For AlInCdO4 (R3m), find the strain along [0001] under uniaxial stress that gives a volume per atom of 12.196 Å³, to within 0.006 Å³. You compute each setting with PET-OMAD-S in UPET. You can run the calculation only at -2, -1, 0, +1 and +2 %.

You start at -1 % and obtain 12.219 Å³.

So far the result is too high. We know that stretching a crystal usually gives it more volume. This tells us which side to search, and the next run uses -2 %, which gives 12.192 Å³. The value is within the tolerance, and the search ends after two runs.